Target: a minimum direct gap of 2.631 eV, give or take 0.100 eV. Candidates: 12 crystals of space group P3m1. Method: SCAN in VASP, one crystal per run. Structure relaxation was done separately, with r2SCAN. The mean atomic mass is known for all candidates. Here it is:

| candidate | mean atomic mass (u) |
|---|---|
| GaAlN2 | 31 |
| AlIn5As6 | 88 |
| SrAlSnH | 59 |
| Zn3Te2Se | 88 |
| AlGa2Sb3 | 89 |
| Zn3Cd3Se2S4 | 68 |
| LaAlO3 | 43 |
| AlGa2Sb2P | 73 |
| LaYO3 | 55 |
| Al2InSb3 | 89 |
| AlIn5As3P3 | 77 |
| Al2InBN4 | 29 |

In earlier results for crystals of space group P3m1, mean atomic mass and minimum direct gap mostly move in opposite directions: a higher mean atomic mass, a smaller minimum direct gap. That tells us where to look. AlGa2Sb3 first. Its minimum direct gap is 0.276 eV. Since that is too low, we pick a crystal with a lower mean atomic mass, namely LaAlO3 at 43 u. It gives 2.306 eV. Join the last two results with a straight line and the target falls at a mean atomic mass near 36 u. We take GaAlN2, with 31 u, and get 3.299 eV. After three runs, the search ends without a match. The rule behind the search, together with the results, puts the mean atomic mass of the wanted crystal between 31 u and 43 u, and no candidate we have not yet tried lies in that interval. The nearest result was for LaAlO3, with 2.306 eV.